## Adjusting the share of Lu replaced by La to obtain the required maximum zone-centre vibration frequency in LuN (rock salt)

The aim is to find the share of Lu replaced by La at which the maximum zone-centre vibration frequency of LuN (rock salt) reaches 458 cm⁻¹, to within 7 cm⁻¹. This is answered with PET-OMat-S+D3(BJ) calculations in UPET 0.3.1. Calculations can be run only at the following settings: 0, 25, 50, 75 and 100 %.

At 100 %, the starting point, the result is 261 cm⁻¹. The first run was made at one end of the range of settings, and its value came out too low. Only settings on one side of it therefore remain, so 75 % was run next, giving 304 cm⁻¹. The last step went the right way but not far enough, so the next run is at 50 %, further on. It gives 419 cm⁻¹. Still short of the target, though heading the right way, so the next run goes on to 25 %. The result is 455 cm⁻¹. The result is within tolerance, which concludes the search.

The following table sets out all of the runs above, in the order in which they were performed.

| share replaced (%) | max. vibration at Γ (cm⁻¹) |
|---|---|
| 100 | 261 |
| 75 | 304 |
| 50 | 419 |
| 25 | 455 |